To find which of 14 crystals of space group F-43m reaches a density of 7.59 g/cm³ within 0.30 g/cm³, the candidates are calculated one after another with VASP 6.6.1 at the HSE06 level. Each candidate's mean atomic mass, known from the outset, is collected in the table that follows.

| candidate | mean atomic mass (u) |
|---|---|
| SiPbO4 | 50 |
| MgZrTlIr | 128 |
| Ag4WMoO8 | 60 |
| LiYbRhSb | 101 |
| Li2AlPd | 37 |
| Li2AlPt | 59 |
| MgZrAlIr | 84 |
| MgZrInIr | 106 |
| SiPb6O8 | 93 |
| Li6PClO5 | 14 |
| SiSn6O8 | 58 |
| BaCaScTaO6 | 50 |
| SnSiO4 | 35 |
| Mn2AlCo | 49 |

Among crystals of space group F-43m, earlier results indicate that a higher mean atomic mass mostly goes together with a higher density, which served as a guide in selecting the next candidate. Beginning with SnSiO4, one obtains a density of 2.64 g/cm³. Too low a result leads next to SiPb6O8, whose mean atomic mass of 93 u is higher, and the calculation gives 7.63 g/cm³. With a result of 7.63 g/cm³, SiPb6O8 satisfies the target of 7.59 g/cm³, and the search ends after two runs.